This section determines the biaxial strain in the (010) plane required for ScAlO3 (Pnma) to reach a minimum direct gap of 4.84 eV within 0.02 eV. All runs were performed in Quantum ESPRESSO 7.5 at the LDA level. The crystal structures used here had previously been relaxed with PBEsol. Runs can be carried out at -1.5, -0.75, 0, +0.75 and +1.5 % and at no other settings.

The first setting tested was 0 %, giving 4.78 eV.

A value below the target was obtained, and one run alone gives no direction, so +1.5 % was tried next, with the result 4.54 eV.

The change went the wrong way, so -0.75 % was calculated next, on the other side, giving 4.81 eV.

This moved towards the target without reaching it. Continuing in the same direction, -1.5 % gave 4.85 eV.

This lies within the tolerance, and the search was completed.